Here we search for the biaxial strain in the (100) plane that gives WMoSeS3 (Cm) a band gap of 0.847 eV, with a tolerance of 0.010 eV, by running r2SCAN+D3(BJ) calculations in GPAW 26.7.0. Runs are available at -0.75, 0, +0.75 and +1.5 % and at no other settings.

The first run, at 0 %, gives 0.944 eV. Since the value is too high and one run gives no direction, we probe at +0.75 %. This gives 0.853 eV. That is within the tolerance, and no further runs are needed.